Which of 9 crystals of the Cu3Au type that contain copper has a density of 8.44 g/cm³, within 0.20 g/cm³? Candidates are calculated one at a time with PET-OMat-S in UPET 0.3.1. Candidates and their known mean atomic mass:

| candidate | mean atomic mass (u) |
|---|---|
| Cu3Ge | 65.8 |
| Al3Cu | 36.1 |
| Li3Cu | 21.1 |
| Ni3Cu | 59.9 |
| NiCu3 | 62.3 |
| Nb3Cu | 85.6 |
| Cu3Ir | 95.7 |
| CuMo3 | 87.8 |
| Sc3Cu | 49.6 |

Within crystals of the Cu3Au type that contain copper, earlier results mostly pair a higher mean atomic mass with a higher density. The selection follows this. A first calculation on CuMo3 returns 9.86 g/cm³. Too high. Next is Nb3Cu, which has a lower mean atomic mass (85.6 u), giving 8.42 g/cm³. Close enough to 8.44 g/cm³. This crystal is the one, found after two runs.